Pressure as a means of setting the mean nearest-neighbour distance of AlGaAsP (Pmm2)

The aim is to find, by calculation with PBEsol in CP2K 2026.2, the pressure for which the mean nearest-neighbour distance of AlGaAsP (Pmm2) equals 2.408 Å within 0.002 Å. Calculations are available at 0, 1.5, 3 and 4.5 GPa and at no other settings.

At 3 GPa, the starting point, the result is 2.378 Å.

With the current result too low, the next step follows from the fact that pressure usually brings the atoms closer together. That step is 1.5 GPa, and its value is 2.392 Å.

Fitting a straight line to the last two runs gives an estimate of about -0.2 GPa for the target. With 0 GPa as the nearest available setting, the result is 2.408 Å.

The target of 2.408 Å is thereby met within the tolerance, after three runs in all.